# Adjustment of the biaxial strain in the (001) plane to reach a chosen minimum direct gap for SnPbO2 (P4/nmm)

This workflow searches for the biaxial strain in the (001) plane that brings the minimum direct gap of SnPbO2 (P4/nmm) to 1.60 eV (tolerance 0.01 eV). Each run is a PBE+D3(BJ) calculation in VASP. The permitted settings are fixed at -1.6, -0.8, 0, +0.8 and +1.6 %, and no other values can be requested.

A first calculation at +1.6 % returns 1.75 eV. The first run used a setting at the end of the available range, and its result was too high. Only settings on one side therefore remain, and the next to try is 0 %, which gives 1.66 eV.

Drawing a straight line through the two most recent points suggests about −1.07 %. The closest setting that can be used is −0.8 %, yielding 1.61 eV. The value of 1.61 eV at −0.8 % is within tolerance, so the search is complete after three runs.